A worked search: electronic permittivity across crystals that contain oxygen

The task is to find a crystal with an electronic permittivity of 3.09 among 15 crystals that contain oxygen. A result within 0.09 counts. We run LDA in Quantum ESPRESSO, one candidate at a time. Before these calculations, each structure was relaxed with PBEsol.

Earlier calculations give the band gap of each candidate. They are listed below.

| candidate | structure | band gap (eV) |
|---|---|---|
| HfSnO4 | Cmmm | 2.3 |
| BaSb2O6 | P-31m | 2.9 |
| BeO | zinc blende | 6.7 |
| RbAlO2 | Fd-3m | 3.2 |
| BeO | wurtzite | 7.6 |
| HfSnO4 | P-4m2 | 1.8 |
| CO2 | P4_12_12 | 6.5 |
| BaTiO3 | P4mm | 1.8 |
| ZrO2 | I4_1/amd | 3.9 |
| YClO | P4/nmm | 4.8 |
| LiO | P6_3/mmc | 2.1 |
| BaO2 | I4/mmm | 2.0 |
| MgZnO2 | P4/mmm | 1.6 |
| RbNbO3 | Amm2 | 2.1 |
| RbLaO2 | R-3m | 3.3 |

For crystals that contain oxygen, past results show a trend. When the band gap is larger, the electronic permittivity is mostly lower. We let this guide the search.

We start with ZrO2. The result is 4.48. Too high, so the next pick has a larger band gap. That is BeO (zinc blende), at 6.7 eV, and it comes out at 3.11. This crystal meets the target, 3.09, and we stop after two runs.